For ZnO (zinc blende), we look for the biaxial strain in the (111) plane that gives a Young's modulus of 104 GPa within 1 GPa, using PBEsol calculations in Quantum ESPRESSO. Runs are possible only at -3, -2, -1 and 0 %, and the search therefore stays within this set.

We begin with a run at −2 %. It gives 101 GPa. This is too low, and one run does not show which way to go, so we make a second run at −1 %. It gives 104 GPa. This is close enough to the target of 104 GPa, and the protocol ends after two runs.